**Crystals that contain oxygen: selection by effective electron mass**

Candidates: 13 crystals that contain oxygen. Target effective electron mass 0.22 mₑ ± 0.04 mₑ. One calculation per candidate, WC, Quantum ESPRESSO 7.5. Relaxation was done separately, with PBE.

Earlier calculations give the following minimum direct gap for the candidates.

| candidate | structure | minimum direct gap (eV) |
|---|---|---|
| Ba2TiSnO6 | Fm-3m | 2.7 |
| KHf2BiO6 | C2/m | 3.2 |
| Ba2TiSnO6 | Amm2 | 2.3 |
| KZr2BiO6 | C2/m | 3.1 |
| ZrHf3O8 | C222 | 4.3 |
| Ba2HfTiO6 | Fm-3m | 2.4 |
| ZrTi3O8 | C222 | 2.2 |
| Ba2TiPbO6 | Fm-3m | 1.3 |
| LaScO3 | P3m1 | 3.6 |
| Mg2ZrSnO6 | P4/mmm | 1.0 |
| MgZnO2 | P3m1 | 1.4 |
| ZrHfO4 | P-4m2 | 4.3 |
| YGaO3 | R-3c | 3.6 |

Previous results for crystals that contain oxygen: larger minimum direct gap, mostly larger effective electron mass. Used to order the candidates.

Began with KZr2BiO6, which gives 1.30 mₑ. Above target. The next candidate, Mg2ZrSnO6, has a smaller minimum direct gap of 1.0 eV and returns 0.24 mₑ. That meets the target of 0.22 mₑ, so this crystal is the one looked for. Stopped after two runs.